Which of 14 point defects in crystals that contain sodium has a defect formation energy of 5.547 eV, within 0.400 eV? Candidates are calculated one by one with SevenNet-l3i5 in SevenNet. For each candidate, earlier calculations have already given the outward shift of the neighbours:

| candidate | crystal structure | defect | mean outward shift of neighbours (Å) |
|---|---|---|---|
| NaYS2 | R-3m | Y vacancy, cell of 27 atoms | 0.175 |
| NaMgBO3 | C2/c | Na vacancy, cell of 35 atoms | 0.063 |
| NaFe4Sb12 | Im-3 | Fe vacancy, cell of 33 atoms | 0.059 |
| NaLiTaNbO6 | R3 | Ta vacancy, cell of 39 atoms | 0.413 |
| Na2SrCdSb2 | Pmc2_1 | Sb vacancy (next to 2 Cd, 6 Na and 1 Sr), cell of 23 atoms | 0.101 |
| Na5LiF6 | P-3m1 | F vacancy (site 2 of 3), cell of 35 atoms | 0.154 |
| Na3In2Ag | Fd-3m | In vacancy, cell of 23 atoms | -0.040 |
| KNaTiO3 | C2/c | K vacancy, cell of 35 atoms | 0.126 |
| NaGaO2 | R-3m | O vacancy, cell of 27 atoms | -0.051 |
| Na6BiP | P-6m2 | Na vacancy (3-fold site), cell of 23 atoms | -0.065 |
| NaCNO | R3m | N vacancy, cell of 31 atoms | -0.525 |
| NaSbTeSe | R3m | Se-on-Na antisite, cell of 28 atoms | -0.010 |
| KNa2AuO2 | Pnnm | O vacancy, cell of 23 atoms | -0.025 |
| NaSr2LaTi4O12 | P-42m | Na-on-Ti antisite, cell of 40 atoms | 0.168 |

The choice rests on earlier results for point defects in crystals that contain sodium. There, the defect formation energy is mostly higher where the outward shift of the neighbours is larger.

1. To begin, the Sb vacancy in Na2SrCdSb2 was calculated. It gives 1.303 eV.
2. To bring the value up, the next candidate has a larger outward shift of the neighbours: the Ta vacancy in NaLiTaNbO6 (0.413 Å). It returns 16.199 eV.
3. Joining the last two results by a straight line points to an outward shift of the neighbours of roughly 0.190 Å. The Y vacancy in NaYS2 lies nearest with 0.175 Å and yields 8.968 eV.
4. The last result is above the target, so the search moves to a smaller outward shift of the neighbours. The K vacancy in KNaTiO3, with 0.126 Å, gives 3.010 eV.
5. The last result is below the target, so the search moves to a larger outward shift of the neighbours. The Na-on-Ti antisite in NaSr2LaTi4O12, with 0.168 Å, gives 10.563 eV.
6. To bring the value down, the next candidate has a smaller outward shift of the neighbours: the F vacancy in Na5LiF6 (0.154 Å). It returns 5.314 eV.

That matches 5.547 eV within the tolerance, so this is the crystal.